The aim is to find the pressure at which TaVMoSi6 (P2) has a lattice parameter b of 6.486 Å, to within 0.003 Å. The runs use PBE in GPAW. Only the settings 0, 1.5, 3 and 6 GPa are available, so the search is limited to these values.

The first run, at 0 GPa, gives 6.497 Å. Our value is too high, and pressure usually shortens the lattice parameters. The search therefore moves to 3 GPa, where we get 6.470 Å. From the last two runs, a linear estimate points to 1.2 GPa. Rounding to the nearest available setting, we run at 1.5 GPa and obtain 6.484 Å. The result matches the target within the tolerance, so we stop here.